One candidate at a time, the basal-plane product of resistivity and mean free path of 12 crystals that contain gold is calculated with r2SCAN in the unnamed code until one lies within 0.6 ×10⁻¹⁶ Ω m² of 14.3 ×10⁻¹⁶ Ω m².

From earlier calculations, the volumes per atom of the candidates are as follows.

```
candidate	structure	volume per atom (Å³)
AgAu	P4/mmm	17.33
Na2Au	I4/mcm	24.88
In3Au2	P-3m1	23.24
LuAuSn	P6_3mc	22.68
In2AgAu2	P-3m1	21.21
VAu	P4/nmm	15.48
In2Au2Pd	P-3m1	20.50
InAu5	R32	18.09
AuPt2	I4/mmm	16.00
Au3Pt	I4/mmm	16.91
InAg2Au	P-6m2	18.86
Cu3Au	I4/mmm	13.04
```

The choice draws on earlier results for crystals that contain gold: those with a larger volume per atom mostly show a larger basal-plane product of resistivity and mean free path.

For InAu5, the first candidate, the basal-plane product of resistivity and mean free path comes out as 10.7 ×10⁻¹⁶ Ω m². With the result too low, InAg2Au is chosen for its larger volume per atom of 18.86 Å³. It yields 11.0 ×10⁻¹⁶ Ω m². The value lies below the target, so the search turns to a larger volume per atom and takes In2Au2Pd, at 20.50 Å³. This gives 10.0 ×10⁻¹⁶ Ω m². Moving away from the target, the result for In2Au2Pd goes against the rule of thumb, and the volume per atom is evidently not all that counts. The search goes on. Since the result is below the target, the next candidate has a larger volume per atom. The choice is In2AgAu2 (21.21 Å³), which gives 14.0 ×10⁻¹⁶ Ω m². Its value matches the target of 14.3 ×10⁻¹⁶ Ω m² within the tolerance, so the search ends here.